For ScNbN2O (Cmmm), we look for the strain along [010] under uniaxial stress at which the minimum direct gap comes to 1.608 eV, allowing 0.010 eV either way. We use PBE in CP2K for each calculation. The available settings are -1, 0, +1 and +2 %, and runs can only be done at these values.

The first run, at 0 %, gives 1.513 eV. This value is below the target. With only one run, we cannot yet tell which direction helps, so we try -1 % next and get 1.445 eV. A straight line through the last two runs reaches the target at about +1.4 %. The nearest setting available is +1 %, and it gives 1.579 eV. That was the right direction, but we are still short of the target. Going on to +2 % gives 1.643 eV. No setting hits the target of 1.608 eV. It falls between the results for +1 % and +2 %, which sit next to each other, yet both miss by more than the tolerance. The nearest result comes from +1 %: 1.579 eV. Drawing a straight line between the two gives an estimate of about +1.5 %.